Candidates: 12 films with (110) faces. Wanted: a minimum direct gap of 1.073 eV, allowing 0.100 eV. Each is calculated in turn with HSE06 in the unnamed plane-wave code. The candidates and their mean nearest-neighbour distances, known from earlier runs:

\begin{tabular}{lrrr}
\hline
candidate & crystal structure & film & mean nearest-neighbour distance (Å) \\
\hline
Ca2Ge3O8(110) & C2/m & 15.4 Å & 1.887 \\
AlWO4(110) & C2/m & 14.5 Å & 1.867 \\
Cd2SeS(110) & I-42d & 8.4 Å & 2.521 \\
CuBSe2(110) & I-42d & 3.7 Å & 2.046 \\
AuSbTe(110) & C2/c & 4.2 Å & 2.695 \\
CdSiP2(110) & I-42d & 18.0 Å & 2.312 \\
TiO2(110) & Pbcn & 7.0 Å & 1.813 \\
YTaO4(110) & C2/c & 9.5 Å & 1.949 \\
Ti3Pb2O8(110) & C2/m & 10.6 Å & 1.928 \\
In2GeTe(110) & I-42d & 4.5 Å & 2.684 \\
HfO2(110) & Pca2\_1 & 3.6 Å & 1.976 \\
ZnMoO4(110) & P2/c & 3.6 Å & 1.772 \\
\hline
\end{tabular}

In earlier results for films with (110) faces, a smaller minimum direct gap was mostly found together with a larger mean nearest-neighbour distance. This steers the choice.

1. Started with Ca2Ge3O8(110). Its minimum direct gap comes out at 4.896 eV.
2. Too high, so next a crystal with a larger mean nearest-neighbour distance: AuSbTe(110) (mean nearest-neighbour distance 2.695 Å), which gives 1.125 eV.

This is the crystal sought (target 1.073 eV). Search stopped after two runs.